Question: what pressure gives Ti2InC (P6_3/mmc) a mean nearest-neighbour distance of 2.302 Å, within 0.003 Å? Runs at several settings with PBEsol in the unnamed plane-wave code answer it. Possible runs are restricted to the settings 0, 3, 6, 9 and 12 GPa.

The first run, at 3 GPa, gives 2.315 Å. The value so far is too high. Since pressure usually brings the atoms closer together, the next setting should lie on the side that corrects this, so the next run uses 9 GPa. It gives 2.290 Å. The linear estimate from the last two runs is about 6.1 GPa. The nearest setting that can be used is 6 GPa. It gives 2.302 Å. This is within the tolerance, so the search stops here.

For reference, here are the runs described above, listed in the order they were done.

```json
[
  {"pressure (GPa)": 3, "mean nearest-neighbour distance (Å)": 2.315},
  {"pressure (GPa)": 9, "mean nearest-neighbour distance (Å)": 2.290},
  {"pressure (GPa)": 6, "mean nearest-neighbour distance (Å)": 2.302}
]
```